Searching crystals that contain nickel for a given formation energy

Among 12 crystals that contain nickel, which one has a formation energy of 0.101 eV/atom, within 0.020 eV/atom? I find out with PBEsol calculations in VASP, one crystal at a time.

From earlier calculations I already know the mean nearest-neighbour distance of every candidate:

| candidate | structure | mean nearest-neighbour distance (Å) |
|---|---|---|
| LuAlNiRe | F-43m | 2.715 |
| NiMo3 | Cu3Au type | 2.709 |
| AlCoNiRe | P4mm | 2.488 |
| La2NiHgO6 | R-3 | 2.025 |
| Ni3CuSn2Bi | Cm | 2.521 |
| NiPtIr2Ge4 | Pm | 2.441 |
| NiRu2 | P6_3/mmc | 2.551 |
| ScNi | CsCl type | 2.706 |
| Ni2SbAs | P-6m2 | 2.455 |
| Ni3Sn | Cu3Au type | 2.601 |
| Ni2W | Cmcm | 2.513 |
| CoNi2Pt3 | P4/mmm | 2.606 |

Among crystals that contain nickel, earlier results show that a larger mean nearest-neighbour distance mostly comes with a higher formation energy. So I use the mean nearest-neighbour distance to decide which candidate to try.

Starting with Ni3Sn, I find -0.235 eV/atom. Too low. The next candidate should have a larger mean nearest-neighbour distance, so I pick NiMo3 (2.709 Å), which gives 0.098 eV/atom. The result for NiMo3 is 0.098 eV/atom, which meets the target. I stop here after two runs.